### Which of the crystals that contain arsenic has the wanted effective hole mass

Question: which of 11 crystals that contain arsenic has an effective hole mass of 0.09 mₑ, within 0.01 mₑ? Method: r2SCAN in VASP, one candidate per run.

The table lists the band gap of each candidate, taken from earlier calculations.

| candidate | structure | band gap (eV) |
|---|---|---|
| Ga5In2As7 | Cm | 0.511 |
| Al2GaIn2SbAs4 | Cm | 0.839 |
| Al3Ga2Sb4As | Cm | 0.896 |
| Al4SbAs2P | P-42m | 0.952 |
| Al4AsP3 | I-42m | 1.745 |
| GaB5As6 | Pmm2 | 0.586 |
| SrCa2As2 | P-3m1 | 1.897 |
| Al3Ga3As4P2 | P1 | 1.778 |
| Cd2Si2Sb3As | C2 | 0.543 |
| Ga6As5P | P3m1 | 1.029 |
| B3Sb2As | P3m1 | 0.842 |

Earlier data on crystals that contain arsenic link the band gap to the effective hole mass. A larger band gap there mostly means a larger effective hole mass. This directs the search.

1. First candidate: Al2GaIn2SbAs4, with an effective hole mass of 0.14 mₑ.
2. This is too high. A crystal with a smaller band gap is next: Cd2Si2Sb3As, with 0.543 eV. It gives 0.10 mₑ.

The crystal meets the target. No further candidates are needed.